Selection by minimum direct gap among crystals that contain aluminium

Target: a minimum direct gap of 3.086 eV within 0.200 eV, among 15 crystals that contain aluminium. Each candidate is calculated in turn with GLLB-SC in GPAW. Geometries come from a prior relaxation with PBE.

Each candidate's mean atomic mass is known beforehand and listed below.

| candidate | mean atomic mass (u) |
|---|---|
| YAl3N4 (Pm) | 28 |
| NbAlO4 (P-4m2) | 31 |
| AlBP2 (R3m) | 25 |
| Al2GaAs3 (P3m1) | 58 |
| AlInP2 (R3m) | 51 |
| YAlN2 (I4_1/amd) | 36 |
| AlInP2 (P-4m2) | 51 |
| Al2HgS4 (spinel) | 55 |
| ScAlGaN3 (Imm2) | 31 |
| Al3In2BN6 (P3m1) | 34 |
| Al3GaO6 (R-3) | 25 |
| ScAl2Ga3N6 (P31m) | 33 |
| Al2InP3 (Cmc2_1) | 44 |
| CaAlF5 (C2/c) | 23 |
| AlGa7N8 (Cm) | 39 |

Earlier results for crystals that contain aluminium show that a higher mean atomic mass mostly goes with a smaller minimum direct gap. This guides the choice among the candidates. The first candidate is AlGa7N8, with a minimum direct gap of 3.294 eV. This is too high, so a crystal with a higher mean atomic mass comes next: Al2InP3, with 44 u. It gives 3.165 eV. With the result inside the tolerance of the target, this crystal is the one sought. The search took two runs.